The electronic permittivity of 14 crystals of space group Fm-3m is calculated one by one with PBE (unnamed code) until one reaches 2.895 within 0.100. Candidates with their band gap, as calculated before:

| candidate | band gap (eV) |
|---|---|
| Ba2YNbO6 | 3.03 |
| Ba2ZnMoO6 | 2.29 |
| Rb2SiF6 | 6.95 |
| Cs2ZrCl6 | 3.70 |
| Cs2SiF6 | 6.86 |
| Rb2SnBr6 | 1.31 |
| LiInTl2F6 | 4.08 |
| Cs2YAgF6 | 3.36 |
| Cs2SnCl6 | 2.65 |
| Ba2CaTeO6 | 3.09 |
| Rb2ZrCl6 | 3.63 |
| Rb2SnCl6 | 2.53 |
| Na2SnCl6 | 2.32 |
| Cs2LiYCl6 | 4.94 |

Earlier results for crystals of space group Fm-3m show that a larger band gap mostly goes with a lower electronic permittivity. This guides the choice of candidates here. Rb2ZrCl6 first. Result 2.782. Below target, so smaller band gap next: Cs2YAgF6, band gap 3.36 eV, gives 2.441. Against the heuristic: Cs2YAgF6 is further from the target. Band gap is not all that counts. Continuing. To bring the result up, Cs2SnCl6 is calculated next, with a smaller band gap of 2.65 eV. It gives 2.696. Linear estimate puts the band gap at about 2.10 eV, so Ba2ZnMoO6 (2.29 eV) is next. It gives 5.327. Linear estimate: band gap about 2.62 eV. Closest remaining candidate Rb2SnCl6 (2.53 eV): 2.722. To bring the result up, Na2SnCl6 is calculated next, with a smaller band gap of 2.32 eV. It gives 2.846. This crystal fits. No further candidates checked.